Target for this search: a mean nearest-neighbour distance of 2.2277 Å, within 0.0200 Å, among 10 crystals that contain copper. The candidates are calculated one by one with PET-OMat-S in UPET. For all candidates, the mean atomic mass is available in advance. The values are as follows.

| candidate | mean atomic mass (u) |
|---|---|
| MnInCu4 (P6_3mc) | 71 |
| NdFeCuSi3 (P-6m2) | 58 |
| Al4NiCu (Cmmm) | 38 |
| Cu2Ag7Sn3 (P3m1) | 103 |
| Cd3Cu2P10 (R3m) | 52 |
| AlCu2Ru (Heusler) | 64 |
| La2InCu2 (P4/mbm) | 104 |
| AlCu3Pt4 (I4/mmm) | 125 |
| Cu3Au (Cu3Au type) | 97 |
| MgCuN (half-Heusler) | 34 |

The choice is guided by a trend seen in earlier results for crystals that contain copper: where the mean atomic mass is higher, the mean nearest-neighbour distance is mostly larger as well. First, AlCu3Pt4 was calculated, giving 2.6357 Å. The value lies above the target. The next calculation was for AlCu2Ru, which has a lower mean atomic mass (64 u), and the result was 2.5636 Å. Too high. Following the rule of thumb, MgCuN was chosen next for its lower mean atomic mass of 34 u, and it gave 2.2277 Å. The result matches the target of 2.2277 Å, so this is the crystal that was looked for. The search took three runs.